Search for the pressure that gives CoCuAg2 (Pmm2) a target density

At which pressure does CoCuAg2 (Pmm2) have a density of 10.62 g/cm³? A deviation of up to 0.04 g/cm³ is accepted. The search uses PBEsol calculations run in VASP. Only the settings 0, 3, 6, 9 and 12 GPa are available for runs.

A first run at 0 GPa gives 10.07 g/cm³.

The last result was too low. It follows from physics that pressure raises the density. The search accordingly proceeds to 6 GPa. The run gives 10.45 g/cm³.

Drawing a straight line through the last two runs puts the target at about 8.7 GPa. The run is made at 9 GPa, as close as possible. It gives 10.63 g/cm³.

This matches the target of 10.62 g/cm³ closely enough. The search ends.